**Li2Si2O5 (Ccc2): the share of Si replaced by Ge at which a target lattice parameter c is reached**

This page records a search for the share of Si replaced by Ge that gives Li2Si2O5 (Ccc2) a lattice parameter c of 4.84 Å, within 0.01 Å. All runs were made with SevenNet-0+D3(BJ) in SevenNet. The runs are restricted to 0, 25, 50, 75 and 100 %.

At 75 %, a value of 4.93 Å is found in the first run. The result is too high, and the direction cannot be told from a single run. At 50 %, 4.89 Å is then found.

Linear estimation from the last two runs points to about 19 %, so 25 % is used as the nearest setting. This yields 4.83 Å. Since the tolerance is satisfied, the search stops at this point, after three runs.

A complete list of the runs described above is given in the following table, in order of execution.

```
share replaced (%)  c (Å)
75                   4.93
50                   4.89
25                   4.83
```